**Finding the biaxial strain in the (11-20) plane that gives Al3P2N (P3m1) a wanted density**

For Al3P2N (P3m1), the density is to be brought to 2.657 g/cm³, within 0.005 g/cm³, by choosing the biaxial strain in the (11-20) plane. Calculations with PBEsol+D3(BJ) in SIESTA 5.4.2 at different settings settle the question. Calculations are available only at -1.6, -0.8, 0, +0.8 and +1.6 %, so the answer has to be chosen from among these settings.

The first run, at -0.8 %, gives 2.634 g/cm³. As the value we have is too low, we use the fact that stretching a crystal usually lowers its density to decide where to go next. This points to -1.6 %, for which the calculation gives 2.660 g/cm³. This meets the target of 2.657 g/cm³ within the tolerance, which ends the search.